The electron affinity of CdO (zinc blende) is to be brought to 5.50 eV (tolerance 0.02 eV) by varying the thickness of a film with (110) faces. Each run uses optB88-vdW in CP2K 2026.2. The calculations can be done at 5.5, 7.3, 9.1 and 10.9 Å and at no other settings.

Initial setting 9.1 Å. Result: 5.37 eV.

With the value too low and only one run so far, the next run is at 10.9 Å. It gives 5.50 eV. That meets the target 5.50 eV within tolerance. Search stopped after two runs.